**Search over share of Sb replaced by P for the density of GaIn3Sb4 (Amm2)**

The aim is the share of Sb replaced by P at which GaIn3Sb4 (Amm2) has a density of 5.0 g/cm³, within 0.1 g/cm³. Runs with PBEsol in VASP 6.6.1 are used to find it. Runs are available only at 0, 25, 50, 75 and 100 %.

The run at 0 % comes first and gives 5.6 g/cm³.
With the extreme setting, the first result was too high. The search therefore continued on the one remaining side with 50 %, which gave 5.3 g/cm³.
A linear estimate points to roughly 100 %, so the next run is at the nearest setting, 100 %. It gives 4.7 g/cm³.
A linear estimate from the last two results puts the target near 75 %. The closest setting is 75 %, which gives 5.0 g/cm³.
This lies within the tolerance of the target, so the search ends.